The density of TiMnO3 (R-3) was calculated with VASP at the PBEsol level for several values of the biaxial strain in the (0001) plane, until a value of 4.857 g/cm³ was reached within 0.010 g/cm³. Only the settings -4.5, -3, -1.5 and 0 % could be sampled in the calculations.

At 0 %, a value of 4.775 g/cm³ was obtained.

The value obtained so far was too low. Since stretching a crystal usually lowers its density, the search moved to −3 %, which gave 4.937 g/cm³.

A linear estimate from the previous two runs suggests −1.5 %. Accordingly, −1.5 % was chosen as the nearest available setting, yielding 4.855 g/cm³.

With this value, the target is reproduced within the tolerance, and the search was terminated.

The table below gives all of the preceding runs, arranged in the order of their execution.

| strain (%) | density (g/cm³) |
|---|---|
| 0 | 4.775 |
| −3 | 4.937 |
| −1.5 | 4.855 |